This section determines which biaxial strain in the (0001) plane brings the density of NaPO3 (R-3c) to 2.45 g/cm³ within 0.01 g/cm³, using r2SCAN in VASP 6.6.1. Calculations are available only at -3, -1.5, 0, +1.5 and +3 %.

Beginning at 0 %, the calculation returns 2.55 g/cm³.

It is known that stretching a crystal usually lowers its density. Given a result that is too high, the search continued with +3 %, which gave 2.46 g/cm³. The value falls within the tolerance, which ends the search after two runs.